This search uses EAM in LAMMPS to find the pressure at which Ta2Co3Mo3 (Amm2) reaches a volume per atom of 13.9 Å³ within 0.1 Å³. Runs were not possible at arbitrary settings. We could use 0, 3, 6 and 9 GPa and no others.

To start, we try 0 GPa, which gives 14.6 Å³. The result so far is too high. Since pressure lowers the volume per atom, the next setting should lie on the side that corrects this, so we ran 3 GPa, which gave 14.4 Å³. Assuming the result changes linearly through the last two runs, the target lies at about 10.5 GPa. Using the nearest possible setting, 9 GPa, we obtain 13.9 Å³. This meets the target within the tolerance, and the search stops here. All together, three runs were made.